Which of 10 crystals of space group Pmm2 has a Fermi velocity of 2.24 ×10⁵ m/s, to within 0.08 ×10⁵ m/s? Each candidate is calculated in turn with PBE in ABINIT.

The candidates and their volume per atom, taken from earlier calculations, are shown below.

| candidate | volume per atom (Å³) |
|---|---|
| AlGaSbN | 18.948 |
| Ag2AuRu | 16.788 |
| GaSbAsN | 20.116 |
| PtIrWMo | 15.226 |
| TaPtIrW | 15.791 |
| Ti2CN | 10.319 |
| PtIrRuW | 14.851 |
| GaInAsN | 19.473 |
| IrMo3 | 15.475 |
| NbPtIrW | 15.764 |

Earlier results for crystals of space group Pmm2 show that those with a larger volume per atom mostly have a higher Fermi velocity, which guides the choice of candidate.

1. The first candidate is Ag2AuRu, with a Fermi velocity of 3.55 ×10⁵ m/s.
2. Since this lies above the target, the next candidate is PtIrRuW, with a smaller volume per atom of 14.851 Å³. It gives 3.28 ×10⁵ m/s.
3. The value is above the target. The next candidate has a smaller volume per atom: Ti2CN, at 10.319 Å³, which gives 2.27 ×10⁵ m/s.

This is the crystal being sought, so the search ends here.